To find a crystal among 12 crystals that contain sulfur with a band gap of 1.88 eV to within 0.08 eV, sequential PBEsol calculations were carried out in ABINIT. All calculations used structures previously relaxed with PBE. The mean atomic mass, already known for every candidate, is listed in the following table.

| candidate | mean atomic mass (u) |
|---|---|
| Zn2SeS (R3m) | 60 |
| Zn4CdS5 (I-4m2) | 53 |
| Yb4S3O (Pm-3m) | 101 |
| Hg6TeSe2S3 (P3m1) | 132 |
| LuS (rock salt) | 104 |
| MgS (wurtzite) | 28 |
| ZrS2 (I4_1/amd) | 52 |
| SnS2 (Pa-3) | 61 |
| Pb2SeS (R-3m) | 131 |
| ZnCd2SeS2 (P3m1) | 72 |
| ZnS (R3m) | 49 |
| CdHg2S3 (P3m1) | 102 |

Candidates were chosen according to earlier findings for crystals that contain sulfur, in which a higher mean atomic mass mostly accompanied a smaller band gap.

The search started with CdHg2S3 and obtained 0.00 eV.

To raise the result, we selected ZnS, whose mean atomic mass of 49 u was lower, and obtained 1.89 eV.

The result met the target of 1.88 eV within the tolerance, and this crystal was taken as the one sought.